The question is which pressure brings the lattice parameter a of MgZnO2 (P3m1) to 3.2565 Å, within 0.0020 Å. Calculations with PBEsol in VASP 6.6.1 answer it. The available settings are 0, 1.5, 3 and 6 GPa. No others can be run.

The first run, at 0 GPa, gives 3.2674 Å. The value so far is too high. It is known that pressure usually shortens the lattice parameters. This points to 3 GPa. The run there gave 3.2479 Å. Fitting a straight line to the last two points puts the target at about 1.7 GPa. The run at 1.5 GPa, the nearest option, gives 3.2570 Å. This is close enough to 3.2565 Å. The search is complete.